Choice of a crystal among crystals that contain tellurium by effective hole mass

Of 11 crystals that contain tellurium, one is sought whose effective hole mass comes to 0.151 mₑ, within 0.020 mₑ. Each candidate is calculated in turn with PW91 in SIESTA 5.4.2.

The table gives the band gap of the candidates, known from earlier calculations.

| candidate | band gap (eV) |
|---|---|
| La2BeAs2Te (P-6m2) | 1.23 |
| AlAgTe2 (I-42d) | 1.13 |
| Cd4Te3Se (Cm) | 0.45 |
| Mg3Cd2TeS4 (R3m) | 0.42 |
| AlGaAg2Te4 (I-4) | 0.59 |
| Mg3TeSeS (P3m1) | 1.48 |
| Sr4GeTe4Se (R3m) | 1.06 |
| LiBiTe2 (R-3m) | 1.08 |
| Ba4GeTe4Se (R3m) | 0.85 |
| Y2BeAs2Te (P-6m2) | 0.90 |
| MgCd4Te2Se3 (R3m) | 0.36 |

Earlier results for crystals that contain tellurium show that those with a larger band gap mostly have a larger effective hole mass. This guides the choice among the candidates. Starting with AlAgTe2, the result is 0.262 mₑ. The result is too high. A crystal with a smaller band gap follows, Y2BeAs2Te at 0.90 eV, and gives 0.301 mₑ. Against the rule of thumb, Y2BeAs2Te moved the result away from the target. The band gap alone does not decide the outcome. To lower the result, a crystal with a smaller band gap is taken: AlGaAg2Te4 (0.59 eV). Its result is 0.165 mₑ. This is the crystal that was looked for, and the search stops here.